Runs with PBEsol in Quantum ESPRESSO search for the pressure that brings the density of AlSb (zinc blende) to 4.640 g/cm³, within 0.020 g/cm³. At 0, 2, 4 and 6 GPa a run is possible, and at no other setting.

At 0 GPa, the first result is 4.236 g/cm³.

So far the result is too low, and pressure raises the density. That points to 4 GPa, which gives 4.519 g/cm³.

From the last two runs, a linear estimate gives roughly 5.7 GPa. 6 GPa is the nearest setting on offer, and it yields 4.642 g/cm³.

That is within the tolerance of the target, so the search ends.